## Tuning the volume per atom of TiFe2 (P6_3/mmc) by biaxial strain in the (11-20) plane

Calculations with PBEsol in VASP were used to determine at which biaxial strain in the (11-20) plane the volume per atom of TiFe2 (P6_3/mmc) came to 11.72 Å³, within 0.03 Å³. Only the settings -2, -1, 0, +1 and +2 % were available for the runs.

A first run was made at 0 % and gave 11.82 Å³.

The value so far was too high. Since stretching a crystal usually gives it more volume, the next run used −1 %, which gave 11.70 Å³.

That value was close enough to 11.72 Å³, and no further runs were made. In total the search took two runs.